**Setting the number of layers to match a wanted band gap for HfS2 (CdI2 type)**

This search looks for the number of layers that brings the band gap of HfS2 (CdI2 type) to 1.260 eV within 0.007 eV, using Quantum ESPRESSO 7.5 with optB88-vdW. Structure relaxation was done in an earlier step, using PBE+D3(BJ). Only the following settings are available for runs: 1, 2, 3 and 4 layers.

Our first setting is 2 layers, which gives 1.176 eV. This is too low. To find out which way the value moves, we make a second run at 3 layers and get 1.136 eV. The step took us in the wrong direction, so the next run is at 1 layer, on the opposite side. The result is 1.257 eV. The result falls within the tolerance, which completes the search.